At which biaxial strain in the (0001) plane does the density of Ge3Sn (P3m1) come to 5.386 g/cm³, to within 0.010 g/cm³? This is answered here by PBEsol calculations using VASP. No settings other than -0.8, 0, +0.8 and +1.6 % are available for runs.

The initial run is carried out at 0 % and gives 5.452 g/cm³.

The current value being too high, the next setting is taken on the side indicated by the fact that stretching a crystal usually lowers its density. At +0.8 %, 5.381 g/cm³ is found.

The result agrees with the target, 5.386 g/cm³, to within the tolerance. The search is therefore stopped.

From interpolation between the runs, about +0.744 % is estimated for exactly 5.386 g/cm³.